Using LAMMPS at the Tersoff level, I search for the pressure that brings the lattice parameter c of SiGe (P3m1) to 15.84 Å, with a tolerance of 0.02 Å. I could only run calculations at 0, 1.5, 3, 4.5 and 6 GPa, so the answer is restricted to these settings.

At 0 GPa, the first calculation yields 16.00 Å. At this point my result was too high. It is known that pressure usually shortens the lattice parameters, so the next setting I chose was 3 GPa, and it yielded 15.83 Å.

The result agrees with 15.84 Å within the tolerance, which concluded the search. In total I made two runs. An interpolation between the runs places exactly 15.84 Å near 2.82 GPa.